Which of 12 crystals of three elements has a band gap of 1.09 eV, within 0.20 eV? The band gap is calculated with evGW@r2SCAN in VASP, one candidate at a time. Structural relaxation preceded these calculations and was carried out with PBEsol.

Known values of mean atomic mass for all candidates are given below.

```
candidate,mean atomic mass (u)
CrBiO3 (R3c),61.8
MgGeAs2 (I-42d),61.7
CsMnSb (P4/nmm),103.2
ZnCd3Se4 (P-43m),89.8
ZnSiAs2 (I-42d),60.8
KMnSb (P4/nmm),71.9
ZnCd3Te4 (P-43m),114.1
AgBiTe2 (R3m),143.0
ScNbO4 (Cmmm),33.6
Si2N2O (Cmc2_1),20.0
ZnSiP2 (I-42d),38.9
MgZnO2 (I-42d),30.4
```

The choice of candidates follows a trend seen in earlier results for crystals of three elements, where a higher mean atomic mass mostly goes with a smaller band gap.

The search starts with ZnCd3Se4, which gives 1.83 eV. With the result too high, the search turns to a higher mean atomic mass. CsMnSb, with 103.2 u, gives 1.10 eV. This lies inside the tolerance, which identifies this crystal as the one sought.